Of 12 crystals that contain aluminium, the one whose minimum direct gap equals 1.885 eV to within 0.100 eV is to be identified. Calculations are done singly, with HSE03 using VASP 6.6.1. The structures used here are those obtained from a relaxation with r2SCAN.

The mean atomic mass of each candidate, known beforehand, is given in the table below.

| candidate | structure | mean atomic mass (u) |
|---|---|---|
| AlGaIn2P4 | R3m | 56.28 |
| Al3Ga2As4P | Imm2 | 55.11 |
| AlIn2AsP2 | P3m1 | 65.58 |
| La2ScAlO6 | P4/mmm | 44.58 |
| Al4Ga3InN8 | Cm | 34.00 |
| Sc4AlN5 | Immm | 27.68 |
| AlGa2InSb4 | Cm | 96.04 |
| AlGaAsP | R3m | 50.65 |
| Al2InSb3 | Imm2 | 89.01 |
| AlGa2B3N6 | Cm | 23.57 |
| Al6As5P | P3m1 | 47.29 |
| LaLuAl2O6 | P2_1/c | 46.38 |

In earlier work on crystals that contain aluminium, crystals with a higher mean atomic mass have mostly shown a smaller minimum direct gap. The next candidate is chosen with this in mind.

For La2ScAlO6, the first candidate, the calculation gave 4.091 eV. The result exceeds the target. The next candidate is therefore Al2InSb3, whose mean atomic mass is higher at 89.01 u. Its result was 1.358 eV. The value lies below the target. The next calculation was for AlIn2AsP2, which has a lower mean atomic mass (65.58 u), and the result was 1.247 eV. For AlIn2AsP2, the result moved in the wrong direction. This shows that the mean atomic mass is not all that matters. The search continues with the remaining candidates. As the value is too low, the search moved to a lower mean atomic mass, choosing AlGaIn2P4 (56.28 u). The calculation gave 1.525 eV. A linear estimate from the last two results placed the target at a mean atomic mass of about 44.24 u. The nearest candidate left was LaLuAl2O6 (46.38 u), which gave 4.585 eV. Drawing a straight line through the previous two results pointed to a mean atomic mass of about 55.12 u. Among those left, Al3Ga2As4P (55.11 u) was closest. Its result was 1.891 eV. This identifies the crystal in question, and no further candidates were examined.